**Search over strain along [100] under uniaxial stress for a set density in W2Si3Ge (Amm2)**

For W2Si3Ge (Amm2), at which strain along [100] under uniaxial stress does the density come to 10.72 g/cm³ within 0.02 g/cm³? This is settled by PET-OMAD-S calculations in UPET 0.3.1. Worth bearing in mind that runs are limited to -2.4, -1.2, 0, +1.2 and +2.4 %.

First run at +2.4 %: 10.37 g/cm³. Current result too low. Physically, stretching a crystal usually lowers its density. That points towards +1.2 %, which returns 10.46 g/cm³. By a linear estimate the target sits at about −2.3 %, so the next run is at the nearest available setting, −2.4 %. Result: 10.73 g/cm³. That is near enough to 10.72 g/cm³. Search finished after three runs.

For the record, every run described above, oldest first:

```json
[
  {"strain (%)": 2.4, "density (g/cm³)": 10.37},
  {"strain (%)": 1.2, "density (g/cm³)": 10.46},
  {"strain (%)": -2.4, "density (g/cm³)": 10.73}
]
```